**Selecting from crystals of space group Pmc2_1 that contain oxygen by band gap**

The task is to find which of 8 crystals of space group Pmc2_1 that contain oxygen has a band gap of 0.750 eV, within 0.100 eV. The band gap is calculated for one candidate at a time, with PBE in Quantum ESPRESSO. Atomic positions and cells were relaxed beforehand with PBEsol. The table below lists the known mean atomic mass of each candidate.

```
candidate  mean atomic mass (u)
La4Se3SO2                 85.66
HfTiO4                    48.39
Cd2AgBiO4                 75.71
BaSc2HfO6                 50.17
WSnO5                     54.65
Mg2AgBiO4                 53.68
ZrTiO4                    33.85
BaSc2ZrO6                 41.45
```

For crystals of space group Pmc2_1 that contain oxygen, earlier results link mean atomic mass and band gap. A higher value of one mostly comes with a lower value of the other. The choice of candidates follows this.

Candidate 1 is BaSc2ZrO6, with a band gap of 3.317 eV. Too high a value calls for a higher mean atomic mass. The next candidate is Cd2AgBiO4, at 75.71 u. The result is 0.687 eV. The tolerance is met. The search ends after two runs.